I ask at which strain along [1-100] under uniaxial stress the minimum direct gap of LaScAlBiO6 (R3) reaches 2.62 eV, within 0.01 eV, and answer this with PBE calculations in VASP. Only the settings -3.6, -2.4, -1.2 and 0 % could be computed, so the answer has to be chosen from among them.

My first run, at -3.6 %, gives 2.71 eV. My first result, obtained at one limit of the settings, exceeded the target. With only one direction left to explore, I ran -1.2 % next and obtained 2.66 eV. A straight line through the last two runs reaches the target at about +0.7 %. The nearest available setting is 0 %, which gives 2.62 eV. This is close enough to 2.62 eV to meet the tolerance, and I stopped there.